Using PBEsol in VASP 6.6.1, we seek the strain along [010] under uniaxial stress for which the minimum direct gap of SiO2 (C222_1) comes to 5.52 eV, allowing a tolerance of 0.01 eV. Only the settings 0, +1.5, +3 and +4.5 % were available for the calculations, and any answer must be drawn from them.

A first calculation at 0 % gives 5.60 eV.

With the first run at a limit of the range and its value too high, the search could move in one direction only. It turned next to +1.5 %, and the result was 5.58 eV.

The direction was right, the distance not yet sufficient, so the next run at +3 % gives 5.56 eV.

The previous step moved toward the target without reaching it, so we continue to +4.5 %, which yields 5.49 eV.

Neither +3 % nor +4.5 % meets the target within the tolerance, even though these neighbouring settings give results on either side of 5.52 eV. The smaller deviation belongs to +4.5 %, which gives 5.49 eV, while a straight line between the two results reaches the target near +3.9 %.

The following table summarizes each of the runs described above, listed in the order they were made.

```json
[
  {"strain (%)": 0, "minimum direct gap (eV)": 5.60},
  {"strain (%)": 1.5, "minimum direct gap (eV)": 5.58},
  {"strain (%)": 3, "minimum direct gap (eV)": 5.56},
  {"strain (%)": 4.5, "minimum direct gap (eV)": 5.49}
]
```